# Density of Sr2FeCuO6 (Fm-3m) as a function of strain along [111] under uniaxial stress

For Sr2FeCuO6 (Fm-3m), we look for the strain along [111] under uniaxial stress that brings the density to 5.910 g/cm³, to within 0.005 g/cm³, using PBEsol calculations in Quantum ESPRESSO 7.5. Runs can be done only at -1.2, 0, +1.2 and +2.4 %, and at no other settings.

At 0 %, the first result is 5.881 g/cm³. So far the result is too low, and stretching a crystal usually lowers its density. That points to −1.2 %, and the run there gives 5.912 g/cm³. That falls within tolerance, which finishes the search in two runs. For exactly 5.910 g/cm³, interpolating between the runs gives a setting of about −1.12 %.